For LaRh2As2 (P4/nmm), the strain normal to the plane depends on the biaxial strain in the (001) plane. Using PBE in Quantum ESPRESSO, we search for the biaxial strain in the (001) plane that gives 1.69 %, within 0.20 %. Consider only -1.5, -0.75, +0.75 and +1.5 %, since runs at any other setting are not possible here.

Start with +1.5 %. The result is -1.67 %. With the value too low, the next setting is chosen on the side indicated by the fact that a crystal that is stretched in a plane usually gets thinner across it. This is +0.75 %, and the result is -0.83 %.

A straight line through the last two runs reaches the target at about -1.50 %. The nearest available setting is -1.5 %, which gives 1.78 %. The target is met at -1.5 %, where the calculation gives 1.78 %. This required three runs.